Which pressure brings the lattice parameter c of GaGeBiS4 (I-4m2) to 10.295 Å, within 0.006 Å? PBEsol calculations in CP2K give the answer. We can run at 0, 0.5, 1 and 1.5 GPa only.

The search starts at 0 GPa, which gives 10.337 Å.
Pressure usually shortens the lattice parameters. With the current value too high, the next setting is 1 GPa, which yields 10.259 Å.
From the last two runs, a straight line points to about 0.54 GPa. Running at the nearest setting, 0.5 GPa, gives 10.296 Å.
This meets the target of 10.295 Å within tolerance, and no further runs are needed.